The question is which strain along [110] under uniaxial stress brings the volume per atom of GaAs (zinc blende) to 24.40 Å³, within 0.02 Å³. It is answered by GFN1-xTB calculations carried out with tblite 0.8.0. Runs are available at 0, +1.5, +3 and +4.5 % and at no intermediate or further settings.

The first run, at +1.5 %, gives 24.25 Å³.

So far the result is too low. From physics, stretching a crystal usually gives it more volume. Accordingly, +3 % was run next, and it gave 24.40 Å³.

With 24.40 Å³ at +3 %, the target is met after two runs.